Using tblite 0.8.0 and GFN1-xTB, we look for the biaxial strain in the (0001) plane at which the calculated mean nearest-neighbour distance of In3AsP2 (P3m1) equals 2.587 Å, allowing a deviation of 0.002 Å. You are limited to the settings -2, -1, 0, +1 and +2 %, and no runs can be made at values in between.

As a starting point we take +2 %, and the result is 2.605 Å. Our current result is too high, and we know that stretching a crystal usually moves its atoms apart. This tells us which side of the range to search, and the next run, with 0 %, gives 2.593 Å. A linear estimate from the last two runs puts the target at roughly −1.0 %. The nearest setting available is −1 %, which gives 2.584 Å. Although the target of 2.587 Å lies between the results for −1 % and 0 %, which are neighbours among the available settings, neither result is close enough to count. The best we can report is −1 %, giving 2.584 Å. Interpolating linearly between the two results suggests that the target would be reached at about −0.7 %.